The question here is at which pressure the volume per atom of GeSnSeS (R3m) reaches 21.4 Å³, within 0.1 Å³. We answer it with calculations using PBEsol in VASP 6.6.1. Calculations are available only at the following settings: 0, 2, 4 and 8 GPa.

The first run, at 0 GPa, gives 22.8 Å³. Given that the value is too high and that pressure lowers the volume per atom, the appropriate next setting is 2 GPa. It yields 22.0 Å³. Drawing a straight line through the last two results, we expect the target at about 3.5 GPa. The run at 4 GPa, the nearest setting we can use, gives 21.4 Å³. That is close enough to the target of 21.4 Å³, and the search ends after three runs.